SevenNet calculations with SevenNet-0 guide the search. The target is a lattice parameter c of 3.650 Å for YSc2Al3O9 (Cmmm), within 0.001 Å. We vary the pressure. Only a fixed set of settings is available: 0, 2, 4 and 6 GPa.

The first run, at 0 GPa, gives 3.671 Å. Physics points the way here: pressure usually shortens the lattice parameters. With the value too high, we pick 2 GPa. The result is 3.661 Å. A straight line through the last two runs reaches the target at about 4.2 GPa. The nearest available setting is 4 GPa. It gives 3.651 Å. We are within the tolerance now, and the search stops after three runs.